## Selection by electron affinity among films with (110) faces

HSE06@PBE calculations in GPAW 26.7.0, one candidate at a time, seek an electron affinity of 3.031 eV (within 0.100 eV) among 11 films with (110) faces. Structures had been relaxed with PBE before these calculations.

Earlier calculations provide the band gap of every candidate, listed below.

| candidate | crystal structure | film | band gap (eV) |
|---|---|---|---|
| In2Ge2O7(110) | C2/m | 15.9 Å | 3.13 |
| NaGe2N3(110) | Cmc2_1 | 10.1 Å | 3.13 |
| Cs2PbCl6(110) | Fm-3m | 11.5 Å | 2.55 |
| Y2Si2SO6(110) | – | 11 Å, S at the surface | 5.42 |
| BAs(110) | zinc blende | 20.4 Å | 1.07 |
| AgIO4(110) | I-42m | 14.7 Å | 1.97 |
| SnS2(110) | I-42d | 15.2 Å | 2.49 |
| Si4SO7(110) | – | 12 Å, S at the surface | 4.35 |
| TaAlO4(110) | C2/m | 7.2 Å | 5.90 |
| K2BrCl(110) | P4/mmm | 6.6 Å | 5.74 |
| HfSnS4(110) | Imma | 5.2 Å | 2.12 |

The choice is guided by earlier results for films with (110) faces: where the band gap is larger, the electron affinity is mostly smaller.

The first candidate is Cs2PbCl6(110), with an electron affinity of 5.747 eV.

The result is too high, so Y2Si2SO6(110) follows, with a larger band gap of 5.42 eV. It yields 2.069 eV.

A linear estimate from the last two results places the target near a band gap of 4.67 eV. The closest remaining candidate is Si4SO7(110), at 4.35 eV, giving 3.615 eV.

Band gap of the wanted crystal, as inferred from the results and the search rule: between 4.35 eV and 5.42 eV. No untried candidate lies in this range, so the search stops here. The closest value, 3.615 eV, belongs to Si4SO7(110).